The goal is a crystal with a Young's modulus of 57.5 GPa, within 6.0 GPa, from a pool of 11 crystals that contain gallium. Calculations with PBEsol, run in VASP, check the candidates one by one.

From earlier calculations, the formation energy of each candidate is already known:

```
candidate           formation energy (eV/atom)
Al2GaAs3 (Imm2)                          −0.39
Al2GaBN4 (Pmm2)                          −1.03
AlGa3Bi4 (P-43m)                          0.07
Ga2CdSiAs4 (I-42m)                       −0.20
GaInN2 (P3m1)                            −0.25
AlGaIn2O6 (P-6m2)                        −2.10
Ga2InAs3 (I-4m2)                         −0.25
Al2GaAsN2 (I-4m2)                        −0.56
Al2Ga4P3N3 (C222)                        −0.52
GaAuS2 (R-3m)                            −0.41
Al2Ga2InP5 (R3m)                         −0.41
```

Among crystals that contain gallium, a higher formation energy has mostly gone with a lower Young's modulus in earlier results, and the search uses this to pick candidates.

Calculated first, Ga2InAs3 yields a Young's modulus of 89.1 GPa. The result is too high. Aiming lower, we pick a candidate with a higher formation energy, namely AlGa3Bi4 with 0.07 eV/atom, and obtain 54.4 GPa. That matches the target of 57.5 GPa within the tolerance, so the search ends with this crystal.